Which of the crystals that contain silicon reaches a chosen electronic permittivity

This section searches 11 crystals that contain silicon for an electronic permittivity of 1.99, with a tolerance of 0.09. We compute the electronic permittivity of one candidate after another with PBEsol in VASP. Earlier calculations give the minimum direct gap of each candidate, as the following table lists.

```
candidate              minimum direct gap (eV)
SiGeO4 (P2_12_12)                        3.333
Sr2SiO4 (I4/mmm)                         4.534
SiO2 (P6_522)                            5.874
Ti2SiGeN4O2 (P1)                         2.554
ZrPtSi (half-Heusler)                    1.873
LaNbSi2O8 (I-4m2)                        2.462
SiGe6O8 (F-43m)                          2.450
LuNbSi2O8 (I-4m2)                        2.991
Si2SnO6 (C222)                           3.276
Zn4SiGeO8 (P3m1)                         1.878
ZrSiO4 (Pmmm)                            1.440
```

The choice of the next candidate follows a trend seen in earlier results for crystals that contain silicon: a larger minimum direct gap mostly comes with a lower electronic permittivity. The search starts with Zn4SiGeO8. Its electronic permittivity is 3.96. This result is too high, so we turn to a crystal with a larger minimum direct gap: Ti2SiGeN4O2, whose minimum direct gap is 2.554 eV. It gives 4.88. Here Ti2SiGeN4O2 departs from the expected trend and moves away from the target, so more than the minimum direct gap matters. The search continues. We are above the target and move to SiGeO4, whose minimum direct gap of 3.333 eV is larger. This gives 3.97. Drawing a straight line through the two latest results, we expect the target at a minimum direct gap of roughly 5.028 eV. Sr2SiO4, with 4.534 eV, lies nearest among the rest. It yields 3.85. The value lies above the target. We therefore choose SiO2, with a larger minimum direct gap of 5.874 eV, and obtain 2.01. This is the crystal the search looks for, and the search ends after five runs.